The aim is to find the strain along [110] under uniaxial stress at which the minimum direct gap of TaNbB2O8 (I-4m2) reaches 3.124 eV, within 0.009 eV. Calculations with LDA in Quantum ESPRESSO answer this. Calculations could be carried out at -1, 0, +1 and +2 % and at no other settings.

A first calculation at 0 % returns 3.144 eV. The value exceeds the target. A second run at -1 % is needed to find the direction. It yields 3.175 eV. A straight line through the last two runs reaches the target at about +0.6 %. The nearest available setting is +1 %. It gives 3.099 eV. No setting meets the target of 3.124 eV. The neighbouring settings 0 % and +1 % give results on either side of it, but neither lies within the tolerance. The closer of the two is 0 %, with 3.144 eV. A straight line between the two results reaches the target at about +0.4 %.